# Finding the pressure that gives Mg2TiGeO6 (R3) a chosen density

We want to find the pressure at which the density of Mg2TiGeO6 (R3) comes to 4.34 g/cm³, to within 0.03 g/cm³, and use PET-OMat-S calculations in UPET for this purpose. The calculations can only be run at the following settings: 0, 5, 10, 15 and 20 GPa.

A first calculation at 0 GPa yields 4.26 g/cm³.

As pressure raises the density, and the present value is too low, the search moves towards 10 GPa. With this setting we obtain 4.50 g/cm³.

Drawing a straight line through the last two results, we expect the target near 3.3 GPa. We run the closest available setting, 5 GPa, and obtain 4.39 g/cm³.

The settings 0 GPa and 5 GPa are neighbours in the available range, and the target of 4.34 g/cm³ lies between their results, yet neither result falls within the tolerance. The closer of the two is 5 GPa, with 4.39 g/cm³. A straight line between the two results reaches the target at about 3.1 GPa.